Selecting among films that contain silicon by electron affinity

The aim is to find, among 9 films that contain silicon, a crystal whose electron affinity comes to 3.3 eV within 0.1 eV. The electron affinity of one candidate at a time is calculated with r2SCAN in the unnamed plane-wave code. The crystal structures used here had already been relaxed with PBE before these calculations were run. Values of the band gap for all candidates, taken from earlier calculations, appear in the following table.

| candidate | crystal structure | film | band gap (eV) |
|---|---|---|---|
| Si3GeSn2C4(11-20) | P3m1 | 3.4 Å | 1.05 |
| NbSiC2(11-20) | P3m1 | 4.8 Å | 0.44 |
| Si3Ge3Sn2C2(010) | Cm | 3.8 Å | 0.95 |
| Si3Ge2Sn2C3(11-20) | R3m | 7.3 Å | 0.28 |
| Si4Ge2SnC3(11-20) | R3m | 3.5 Å | 0.75 |
| SiGe(10-10) | R-3m | 5.7 Å, H-capped | 1.85 |
| Al4SiC2(11-20) | R-3m | 7.1 Å | 0.48 |
| SiGe2Pb(010) | Cm | 4.2 Å | 0.49 |
| Si2Ge5C3(11-20) | R3m | 6.9 Å | 0.28 |

Among films that contain silicon, earlier results indicate that a larger band gap mostly goes with a smaller electron affinity, so the search was steered by the band gap of each candidate.

The search starts with Al4SiC2(11-20), whose electron affinity comes out at 3.8 eV.

Since the value lies above the target, the search moves to a larger band gap and takes Si3GeSn2C4(11-20) (1.05 eV), which yields 3.8 eV.

Being above the target, this calls for a larger band gap. The next candidate is therefore SiGe(10-10), whose band gap of 1.85 eV leads to 3.3 eV.

With this the search ended, since this crystal meets the target of 3.3 eV, after three runs in total.